Question: what share of Zn replaced by Cd gives MgZnSeS (P3m1) a lattice parameter c of 6.701 Å, within 0.020 Å? The runs below use SevenNet-0 as implemented in SevenNet. The settings I can compute are limited to 0, 33.3, 66.7 and 100 %.

My first run is at 66.7 %. It gives 6.794 Å.

This is too high. A single run does not tell me the direction, so I add a run at 33.3 % and get 6.689 Å.

The value is close enough to 6.701 Å, so I end the search after two runs.

By interpolation, the setting for exactly 6.701 Å is about 37.1 %.